What we set out to find was the thickness of a hydrogen-capped film with (110) faces that brought the minimum direct gap of Sn (diamond) to 1.5 eV within 0.1 eV, using LDA calculations in GPAW. Only the settings 4.7, 7.1, 9.5 and 11.8 Å are admissible for the calculations.

Our first try was at 7.1 Å, which came out at 1.0 eV. The value was below the target, but a single point did not show the direction, so we tried 9.5 Å next and got 0.6 eV. The result moved away from the target, so 4.7 Å, on the other side, came next. It gave 1.6 eV. That was within the tolerance, so we stopped there.